The pressure required for the lattice parameter a of LaAgO2 (R-3m) to reach 3.6809 Å, within a tolerance of 0.0060 Å, is located by a series of r2SCAN+D3(BJ) runs in VASP 6.6.1. No settings other than 0, 2.5, 5 and 10 GPa were available for the calculations.

A value of 3.7652 Å results from the initial calculation at 2.5 GPa. 5 GPa was tried next, because the value so far was too high and pressure usually shortens the lattice parameters. It gave 3.7337 Å. A linear estimate from the last two runs places the target near 9.2 GPa, so the closest available setting, 10 GPa, is used next and yields 3.6774 Å. This result is within the tolerance, so the search was concluded.

All runs described above are listed in the table below in the order in which they were performed.

| pressure (GPa) | a (Å) |
|---|---|
| 2.5 | 3.7652 |
| 5 | 3.7337 |
| 10 | 3.6774 |